Which of 8 crystals of four elements has a minimum optical phonon frequency of 72.6 cm⁻¹, within 3.0 cm⁻¹? To answer this, PBE calculations are run in VASP 6.6.1 on one candidate after another. The following table collects the bulk modulus of every candidate, taken from earlier calculations.

```
candidate    structure  bulk modulus (GPa)
Zn3Cd2TeSe4       Imm2               48.81
MgSi2SnO7           C2              148.11
Cs3KAg2As2          Pm               15.36
LaTaGe2O8        I-4m2              164.86
ScAlBi2O6        P-6m2              143.75
Ba2HfPbO6       P4/mmm              128.90
Zn2BeHgS4         P3m1               66.00
Sc2TiSiO7           Cm              141.13
```

For crystals of four elements, it is known from earlier results that the bulk modulus and the minimum optical phonon frequency mostly rise together: those with a higher bulk modulus tend to have a higher minimum optical phonon frequency. This served as a guide in choosing.

Starting with MgSi2SnO7, the calculated minimum optical phonon frequency is 106.6 cm⁻¹. The value exceeds the target, and the search therefore moves to a lower bulk modulus. For Ba2HfPbO6, with a bulk modulus of 128.90 GPa, the result is 73.6 cm⁻¹. This value meets the target within the tolerance, so this crystal is the one being looked for.